We seek the strain along [11-20] under uniaxial stress at which MgZnO2 (P3m1) has a mean nearest-neighbour distance of 1.997 Å. A deviation of 0.001 Å is accepted. The mean nearest-neighbour distance is calculated with MACE-MPA-0, using MACE 0.3.16. Runs are possible at -3, -1.5, 0, +1.5 and +3 %, and at no other setting.

At 0 %, the starting point, the value is 1.994 Å. The current value is too low. We recall that stretching a crystal usually moves its atoms apart. This points to +3 % as the next setting, and the calculation gives 1.999 Å. The last two runs define a straight line. It meets the target at roughly +1.8 %. The closest setting available is +1.5 %, with a result of 1.997 Å. This is within the tolerance. No further run is needed.